Here I try to find, out of 13 crystals that contain calcium, one whose Debye temperature is 273.4 K within 10.0 K. Each candidate is calculated separately with PET-OMat-S in UPET 0.3.1. The table gives the known mean atomic mass of each candidate.

| candidate | structure | mean atomic mass (u) |
|---|---|---|
| BaCaLi2Bi2 | P-3m1 | 101.54 |
| CaLiBi | P4/nmm | 85.33 |
| CaCoNiSi2 | I-4m2 | 42.77 |
| Ca2ZrPtO6 | C2/m | 46.25 |
| Sr2Ca2GeSn | Pmn2_1 | 74.46 |
| CaY2Se4 | P2/m | 76.25 |
| CaMg2As2 | P-3m1 | 47.71 |
| Ca3Ag3SbP2 | P-6 | 69.73 |
| Ca4SiGe7 | R3m | 58.07 |
| Na3CaYS4 | P-43m | 36.24 |
| CaCoNiGe2 | I-4m2 | 60.59 |
| CaLa3In4 | I4mm | 114.51 |
| Ca3AsBr3 | Pm-3m | 62.12 |

Earlier results for crystals that contain calcium show that those with a higher mean atomic mass mostly have a lower Debye temperature. I used this to choose among the candidates. For CaCoNiGe2, the first candidate, I get 326.9 K. Too high, so next comes CaY2Se4 with a higher mean atomic mass of 76.25 u, giving 262.2 K. Drawing a straight line through the last two results, I expect the target at a mean atomic mass of about 73.54 u. Sr2Ca2GeSn, with 74.46 u, is nearest and gives 231.9 K. The result for Sr2Ca2GeSn moved away from the target, against the rule of thumb, so the mean atomic mass is not all that counts. I continue the search. Since the value is below the target, I choose Ca3AsBr3, whose mean atomic mass is lower at 62.12 u. Its result is 277.4 K. This crystal meets the target of 273.4 K, which ends the search.